At what biaxial strain in the (001) plane is the volume per atom of AlGa4P5 (Imm2) equal to 19.96 Å³, within 0.04 Å³? PBE calculations in VASP 6.6.1 give the answer. Calculations can be done at -3.6, -2.4, -1.2 and 0 % and at no other setting.

At -2.4 % the result is 20.27 Å³.

The current value is too high. It is known that stretching a crystal usually gives it more volume. This points to -3.6 %, and the run there gives 19.97 Å³. This meets the target of 19.96 Å³ within the tolerance, and the search ends after two runs.